Screening crystals of two elements for a given minimum direct gap

The aim is to find, among 11 crystals of two elements, one with a minimum direct gap of 12.88 eV, within 0.50 eV. Candidates are calculated one after the other with G0W0@PBEsol in VASP. The crystal structures were relaxed beforehand with PBE.

The candidates and their known mean atomic masses:

```json
[
  {"candidate": "Si3Sn", "structure": "R3m", "mean atomic mass (u)": 50.7},
  {"candidate": "Li3Bi", "structure": "P6_3/mmc", "mean atomic mass (u)": 57.4},
  {"candidate": "SnO2", "structure": "P4_2/mnm", "mean atomic mass (u)": 50.2},
  {"candidate": "BP", "structure": "zinc blende", "mean atomic mass (u)": 20.9},
  {"candidate": "MgTe", "structure": "wurtzite", "mean atomic mass (u)": 76.0},
  {"candidate": "WO3", "structure": "R-3c", "mean atomic mass (u)": 58.0},
  {"candidate": "BeF2", "structure": "P3_121", "mean atomic mass (u)": 15.7},
  {"candidate": "AlF3", "structure": "ReO3 type", "mean atomic mass (u)": 21.0},
  {"candidate": "ZrO2", "structure": "P4_2/mnm", "mean atomic mass (u)": 41.1},
  {"candidate": "SiO2", "structure": "rutile", "mean atomic mass (u)": 20.0},
  {"candidate": "Si7Sn", "structure": "P-43m", "mean atomic mass (u)": 39.4}
]
```

The choice of the next candidate follows a trend from earlier results for crystals of two elements: where the mean atomic mass is higher, the minimum direct gap is mostly smaller.

The search starts with SnO2, which gives 1.93 eV. Too low. A crystal with a lower mean atomic mass is chosen, BeF2 (15.7 u), and gives 13.02 eV. This crystal is the one sought, and the search stops after two runs.